The aim is to find the strain along [001] under uniaxial stress at which TaMo3Se3S5 (Pm) has a transverse strain of -0.05 %, to within 0.01 %. Each trial setting is calculated with GFN1-xTB using tblite 0.8.0. Runs are available at -1.5, -0.75, +0.75 and +1.5 % and at no other settings.

The first run, at -1.5 %, gives 0.11 %. The value obtained so far is too high. Since a crystal that is stretched in one direction usually shrinks across it, the next run uses -0.75 %, which gives 0.05 %.

Drawing a straight line through the last two points puts the target near +0.50 %. We run the closest available setting, +0.75 %, and obtain -0.04 %. The result is close enough to the target of -0.05 %, and no further runs are needed.